A series of PET-OMat-S calculations with UPET 0.3.1 was used to identify the strain along [111] under uniaxial stress at which the volume per atom of Cu (fcc) comes to 11.895 Å³, within 0.009 Å³. Calculations are available only at the following settings: 0, +1, +2 and +3 %.

The first setting, 0 %, gives a value of 11.782 Å³.
Because stretching a crystal usually gives it more volume, a value that is too low indicates on which side the target lies. The next run was therefore made at +1 % and yielded 11.838 Å³.
From a linear estimate based on the last two runs, the target should be reached near +2.0 %. The run at +2 %, the nearest available setting, gives 11.897 Å³.
With the target of 11.895 Å³ reproduced within the tolerance, the search is complete.